Finding the biaxial strain in the (001) plane that gives KAlRu2O6 (Imm2) a target strain normal to the plane

For KAlRu2O6 (Imm2), find the biaxial strain in the (001) plane that gives a strain normal to the plane of 0.402 %, within 0.090 %. Method PBEsol, program VASP 6.6.1. Choice of setting is restricted to -1, -0.5, +0.5 and +1 %.

At +0.5 % the result is -0.449 %. So far the value is too low. It is known that a crystal that is stretched in a plane usually gets thinner across it, so the next run uses -0.5 % and gives 0.460 %. That meets the target of 0.402 % within tolerance after two runs. Search complete.